# SiC (P6_3mc): maximum zone-centre phonon frequency without LO shift controlled by biaxial strain in the (0001) plane

For SiC (P6_3mc), the biaxial strain in the (0001) plane is sought at which the maximum zone-centre phonon frequency without LO shift comes to 886.2 cm⁻¹ (within 1.0 cm⁻¹). The runs use PBE in VASP. Only the settings 0, +0.8, +1.6 and +2.4 % are available for runs.

At +1.6 % the first run gives 879.9 cm⁻¹. The value is below the target, but one run cannot show the direction. At +2.4 % the result is 873.6 cm⁻¹. Drawing a straight line through the last two results puts the target near +0.80 %. The run at +0.8 %, the nearest setting, gives 886.8 cm⁻¹. That is within the tolerance. The search stops here, after three runs.

The runs above, listed in the order in which they were carried out:

```
strain (%),"max. phonon at Γ, no LO shift (cm⁻¹)"
1.6,879.9
2.4,873.6
0.8,886.8
```